**A target ionisation energy among films with (110) faces**

The task is to find which of 10 films with (110) faces has an ionisation energy of 5.13 eV, within 0.10 eV. The ionisation energy is calculated with HSE06@PBE in GPAW 26.7.0, one candidate at a time. The geometry of each crystal comes from an earlier relaxation with PBEsol, which is a different method from the one used here. We begin from the band gap of the candidates, available from earlier calculations and listed below.

| candidate | crystal structure | film | band gap (eV) |
|---|---|---|---|
| GaAlN2(110) | P4/mmm | 16.6 Å | 2.00 |
| NaF(110) | rock salt | 9.8 Å | 6.96 |
| InP(110) | zinc blende | 4.2 Å | 2.37 |
| GaSb(110) | zinc blende | 17.3 Å | 0.95 |
| MgO(110) | – | 12 Å, Mg at the surface | 3.71 |
| InAgS2(110) | I-42d | 6.2 Å | 2.52 |
| NaSi2N3(110) | Cmc2_1 | 14.3 Å | 4.33 |
| ZnCd2Te3(110) | Cmc2_1 | 8.8 Å | 2.50 |
| SiCO4(110) | C222_1 | 4.4 Å | 8.42 |
| Cd2As2O7(110) | C2/m | 10.9 Å | 3.64 |

In earlier results for films with (110) faces, the crystals whose band gap is larger mostly have an ionisation energy that is higher. This trend guides the choice.

The first candidate is ZnCd2Te3(110), whose ionisation energy comes out as 5.84 eV.

To bring the value down, we move to a smaller band gap and take GaAlN2(110), at 2.00 eV. The calculation gives 5.12 eV.

Its result lies within the tolerance of the target, so this is the crystal sought, found after two runs.